Here we search 11 crystals that contain sulfur for one with a band gap of 0.508 eV, with a tolerance of 0.070 eV. Each step is an LDA calculation in CP2K 2026.2 for a single candidate. Before these calculations, the crystal structures had been relaxed with a different method, r2SCAN.

We already have the mean atomic mass for all the candidates, as listed here.

| candidate | structure | mean atomic mass (u) |
|---|---|---|
| MgCdS2 | P3m1 | 50.21 |
| KCrS2 | R-3m | 38.80 |
| CsCrS2 | R-3m | 62.26 |
| Zn2Cd4Se5S | P3m1 | 83.94 |
| Hg5Se2S3 | I-4m2 | 125.71 |
| Ga2TeS | Fmmm | 74.78 |
| GaBiTeS2 | Imm2 | 94.08 |
| CuBiS2 | Pnma | 84.16 |
| In3Te2S | I4/mmm | 105.29 |
| Zn5Te2Se2S | Imm2 | 77.21 |
| MgCdS2O8 | Amm2 | 27.40 |

A useful pattern from earlier results: among crystals that contain sulfur, a higher mean atomic mass mostly comes with a smaller band gap. We will use this as a guide. Our first calculation is for Zn5Te2Se2S, with a result of 0.851 eV. Too high. The next candidate should have a higher mean atomic mass, so we take CuBiS2, at 84.16 u, and get 0.485 eV. The search ends with CuBiS2, at 0.485 eV. That meets the target, and it needed two runs.